The electron affinity of SiGe3 (P3m1) is to be brought to 3.34 eV, within 0.02 eV. The required thickness of a hydrogen-capped film with (11-20) faces is found by runs with PBEsol, done in SIESTA 5.4.2. The runs are limited to 5.9, 7.9, 9.9 and 11.9 Å.

A first run at 5.9 Å gives 2.88 eV. Too low a value was returned by the first run. That run had been made at an extreme setting. For this reason the remaining candidates all lie on one side, and 9.9 Å is taken next. The result is 3.25 eV. The direction was right, but the step was too short. The next run is made at 11.9 Å. The result is 3.35 eV. This lies within the tolerance of the target. The search is finished after three runs.